Target: band gap of 4.431 eV, tolerance 0.200 eV. Candidates: 8 crystals that contain aluminium. Method: PBE. Program: Quantum ESPRESSO. Calculations are made one candidate at a time. Prior to these calculations, all structures were relaxed with r2SCAN.

For guidance, the previously known mean atomic mass of each candidate is listed.

```
candidate,mean atomic mass (u)
Ti2AlCu (I4/mmm),46.57
Al2BN3 (P3m1),17.80
TiAl2Ru (F-43m),50.73
TiNb3Al2Ru6 (P-3m1),82.25
Al2BN3 (P6_3mc),17.80
AlCuRu2 (Heusler),73.17
Y2ScAlO6 (P4/mmm),34.57
AlIn2Sb3 (Imm2),103.65
```

Among crystals that contain aluminium, a higher mean atomic mass has mostly gone with a smaller band gap in earlier results. The next candidate is chosen on this basis. Candidate 1: AlIn2Sb3. Calculated band gap: 0.153 eV. To raise the result, Y2ScAlO6 is chosen, whose mean atomic mass is lower (34.57 u). Its value is 2.425 eV. The value is too low. Al2BN3 (P3m1), with its lower mean atomic mass of 17.80 u, is calculated next and yields 4.457 eV. The value lies within the tolerance around the target of 4.431 eV, so this crystal is the one sought.